# Tuning the Young's modulus of BP (zinc blende) by varying the share of B replaced by Al

Using PBEsol in VASP, we searched for the share of B replaced by Al at which the Young's modulus of BP (zinc blende) came to 159.25 GPa, within 10.00 GPa. Calculations could be done only for the settings 0, 33.3, 66.7 and 100 %, and no values between or beyond these were available.

The first setting tried was 33.3 %, and the result was 225.14 GPa. The value was above the target. Since one run could not show the direction, a second run was made at 66.7 %, which gave 154.73 GPa. This met the target of 159.25 GPa within the tolerance, so the search was complete. By interpolating between the runs, I estimated that exactly 159.25 GPa would be reached at about 64.6 %.